Problem: for V3Ga (Pm-3n), which pressure brings the density to 7.10 g/cm³ within 0.03 g/cm³? Each trial is a PBEsol calculation in VASP. The search is restricted to 0, 4, 8 and 16 GPa, since no other settings can be run.

Start at 4 GPa: the result is 7.15 g/cm³.

With the value too high and given that pressure raises the density, the search moves to 0 GPa. Result: 7.01 g/cm³.

Result: no setting found. The neighbours 0 GPa and 4 GPa bracket 7.10 g/cm³, both outside the tolerance, and 4 GPa comes closer, at 7.15 g/cm³. Interpolating linearly, 7.10 g/cm³ would be reached at about 2.6 GPa.